A search by volume per atom among crystals of two elements

The task: among 13 crystals of two elements, find a crystal with a volume per atom of 13.8 Å³, within 0.6 Å³. GPAW with PBE calculates one candidate after another.

The table below lists the mean atomic mass of each candidate, which is already known:

| candidate | mean atomic mass (u) |
|---|---|
| RhRu5 (P-3m1) | 101 |
| Ga2Pb (cubic Laves) | 116 |
| GePb2 (P-3m1) | 162 |
| In2Pt (antifluorite) | 142 |
| LiZn2 (P6/mmm) | 46 |
| NbPb2 (P6_222) | 169 |
| Zn3Cu (P6_3/mmc) | 65 |
| LaGa2 (P6/mmm) | 93 |
| Sc2O3 (R-3c) | 28 |
| CrGa4 (Im-3m) | 66 |
| AuSn4 (Ccce) | 134 |
| CoO (R-3m) | 37 |
| InAg (P4/mmm) | 111 |

Among crystals of two elements, a higher mean atomic mass mostly goes with a larger volume per atom, as earlier results show. The search uses this to choose its candidates.

The first candidate, InAg, gives 21.1 Å³. A lower mean atomic mass should bring the value down, so we try Zn3Cu (65 u) and find 13.8 Å³. That matches the target of 13.8 Å³, and the search stops after two runs.